The question addressed here is what thickness of a film with (10-10) faces gives CdTe (wurtzite) a band gap of 1.222 eV, allowing a deviation of 0.030 eV. It is answered by calculations with LDA in GPAW. The crystal structures used here had previously been relaxed with PBE. Calculations are available only at 4, 8.1, 12.1 and 16.2 Å.

At 4 Å, the initial calculation yields 1.582 eV. The value from the first run, taken at an end of the range, was too high. Since the search cannot go further in that direction, it proceeds to 12.1 Å, where the value is 1.028 eV.

The target lies between the results at 4 Å and 12.1 Å, so the next run is at 8.1 Å, which gives 1.229 eV. The result is within the tolerance, so no further runs are needed. The search required three runs in total.

For reference, the runs are summarised below in the order of their execution.

| thickness (Å) | band gap (eV) |
|---|---|
| 4 | 1.582 |
| 12.1 | 1.028 |
| 8.1 | 1.229 |